Calculations with PBEsol in VASP were performed for one candidate at a time, in order to identify among 12 crystals of space group P-6m2 one whose formation energy is -2.261 eV/atom, within 0.100 eV/atom. The following table gives the mean nearest-neighbour distance of the candidates, taken from earlier calculations.

```
candidate	mean nearest-neighbour distance (Å)
InSb2P3	2.65
Co2NiRu	2.46
Sc2AgAuO4	2.06
ScV2IN2	2.13
NaIn2TlC2	2.50
La2CdPtGe2	2.76
Mn2TeSe	2.66
SrHf2PbO6	2.22
Na2IN	2.54
HfNb5N6	2.19
Ir3Ru7	2.64
Ag2GePbO4	2.07
```

Earlier results for crystals of space group P-6m2 show that those with a larger mean nearest-neighbour distance mostly have a higher formation energy. This relation was used to guide the choice of candidates. The search was begun with Ag2GePbO4, for which -0.628 eV/atom was obtained. A crystal with a smaller mean nearest-neighbour distance was needed after this high value, and Sc2AgAuO4, at 2.06 Å, was calculated, giving -2.316 eV/atom. This crystal is thus the one that was looked for, and no further candidates were calculated.